**Which pressure gives Na2O (antifluorite) the required heat capacity at 300 K**

The task is to find the pressure at which the heat capacity at 300 K of Na2O (antifluorite) reaches 23.09 J/(K·mol of atoms), within 0.07 J/(K·mol of atoms). PBEsol calculations in Quantum ESPRESSO 7.5 provide the answer. We can run calculations only at 0, 2.5, 5 and 7.5 GPa.

Starting at 7.5 GPa, the result is 21.75 J/(K·mol of atoms). Because the first run sits at an end of the range and falls short, the search continues on the one remaining side. Setting 2.5 GPa follows and yields 22.57 J/(K·mol of atoms). The straight line through the two latest runs hits the target at about -0.7 GPa. We take 0 GPa, the nearest setting, and obtain 23.08 J/(K·mol of atoms). This lies within the tolerance around the target of 23.09 J/(K·mol of atoms), so the search stops after three runs.